For PdAsSe (Immm), the pressure is adjusted until the calculated density of states near the Fermi level lies within 0.01 states/eV per atom of 0.51 states/eV per atom. All runs use PBE+D3(BJ) in VASP. Only the settings 0, 5, 10 and 20 GPa can be computed.

A first calculation at 20 GPa returns 0.45 states/eV per atom. An extreme setting was used first and gave a value below the target. The search is thus confined to the settings on the opposite side, of which 10 GPa is taken next. It yields 0.48 states/eV per atom. From the last two runs a linear estimate gives about 0.0 GPa, so the next run is at 0 GPa, the nearest setting to it. It returns 0.55 states/eV per atom. A straight line through the last two runs reaches the target at about 5.7 GPa. The nearest available setting is 5 GPa, which gives 0.51 states/eV per atom. The result lies within the tolerance, so the search ends here.